**The biaxial strain in the (0001) plane at which BN (P6_3/mmc) reaches the target minimum direct gap**

At which biaxial strain in the (0001) plane does the minimum direct gap of BN (P6_3/mmc) reach 3.233 eV, within 0.030 eV? Calculations with GFN1-xTB in tblite 0.8.0 are used to find out. No setting other than -3, -1.5, 0, +1.5 and +3 % is available for a run.

The first run, at -3 %, gives 3.623 eV. A value too high at the extreme setting leaves settings on one side only. Of these, -1.5 % comes next. Its result is 3.487 eV. A straight line through the last two runs reaches the target at about +1.3 %. The nearest available setting is +1.5 %, which gives 3.213 eV. The search ends here, after three runs. The result is within the tolerance.

The runs described above are listed below in the order in which they were made.

| strain (%) | minimum direct gap (eV) |
|---|---|
| -3 | 3.623 |
| -1.5 | 3.487 |
| 1.5 | 3.213 |